Matching a wanted shear modulus among crystals that contain lanthanum

Which of 15 crystals that contain lanthanum has a shear modulus of 36.2 GPa, within 4.0 GPa? To answer this, the candidates are calculated one at a time with PBE in the unnamed code. The following table collects known values. It lists the mean nearest-neighbour distance of each candidate, as found in earlier calculations.

```
candidate           mean nearest-neighbour distance (Å)
La4BiSb3 (Pm-3m)                                   3.29
La2Si2O7 (Fd-3m)                                   1.98
La2SbBrF2 (P4mm)                                   2.78
LaHO (Fddd)                                        2.41
LaTi2AgO6 (P4/mmm)                                 2.10
La2Al3BiO9 (P-3m1)                                 2.06
Ba2LaSbO6 (C2/m)                                   2.21
KLaSn2O6 (Fm-3m)                                   2.22
KLaTi2O6 (Fm-3m)                                   2.13
LaZnSbS (P4/nmm)                                   2.81
LaB5C (P4mm)                                       1.81
KLaZrTiO6 (P2/m)                                   2.13
LaAs (zinc blende)                                 2.95
LaZnSbO (P4/nmm)                                   2.58
La3ScGe3 (P-6m2)                                   2.98
```

Earlier work on crystals that contain lanthanum gives a rule. A larger mean nearest-neighbour distance mostly means a lower shear modulus. The search follows this rule.

The first calculation is for La3ScGe3. Its shear modulus is 26.6 GPa. This is too low. So the next candidate should have a smaller mean nearest-neighbour distance. It is LaAs, with a mean nearest-neighbour distance of 2.95 Å. It gives 4.0 GPa. Against the rule of thumb, LaAs moved the result away from the target. So the mean nearest-neighbour distance is only a rough guide. The search goes on. We are too low, which points to a crystal with a smaller mean nearest-neighbour distance. With 2.58 Å, LaZnSbO fits, and it gives 21.1 GPa. On a straight line through the last two points, the target lies at a mean nearest-neighbour distance of about 2.25 Å. KLaSn2O6, with 2.22 Å, is nearest among those left. Its result is 86.8 GPa. A straight line through the last two results puts the target at a mean nearest-neighbour distance of about 2.50 Å. Of the candidates left, LaHO comes nearest, at 2.41 Å. It gives 34.6 GPa. The search ends with LaHO. Its value, 34.6 GPa, lies within the tolerance. It took five runs.